Matching a target ionisation energy within films that contain strontium

Using PBE in CP2K 2026.2, candidates among 12 films that contain strontium are calculated one by one until one has an ionisation energy within 0.090 eV of 5.571 eV. The crystal structures were relaxed beforehand with another method, PBEsol.

For each candidate, earlier calculations provide the band gap:

| candidate | crystal structure | film | band gap (eV) |
|---|---|---|---|
| SrCa3O4(11-20) | R-3m | 3.4 Å | 2.350 |
| BaSrSnO4(001) | – | 13 Å, Sr at the surface | 2.496 |
| Sr2TiSnO6(100) | I4/m | 5.6 Å | 3.086 |
| BaSrHgAs2(11-20) | P3m1 | 4.6 Å | 0.753 |
| SrCd2As2(10-11) | P-3m1 | 6.8 Å | 0.745 |
| SrCaPBr(110) | P4/mmm | 9.2 Å | 0.862 |
| SrBrF(100) | P4/nmm | 6.3 Å | 3.866 |
| SrCuSb(11-20) | P6_3/mmc | 6.7 Å | 0.305 |
| SrCaO2(11-20) | P-6m2 | 6.8 Å | 1.108 |
| Sr3AlN3(0001) | P6_3/m | 13.3 Å | 0.655 |
| SrCaTi2O6(100) | I-42m | 5.4 Å | 3.277 |
| SrAl2InSb(11-20) | P3m1 | 4.5 Å | 0.545 |

Since earlier results for films that contain strontium mostly pair a larger band gap with a higher ionisation energy, this trend directs the search. Candidate one, BaSrHgAs2(11-20), has an ionisation energy of 3.900 eV. Below the target: a larger band gap is needed, and BaSrSnO4(001), at 2.496 eV, gives 4.487 eV. Since the value is too low, the search moves to a larger band gap. The choice is SrBrF(100) (3.866 eV), which gives 5.557 eV. This is the crystal that was looked for, so the search ends here.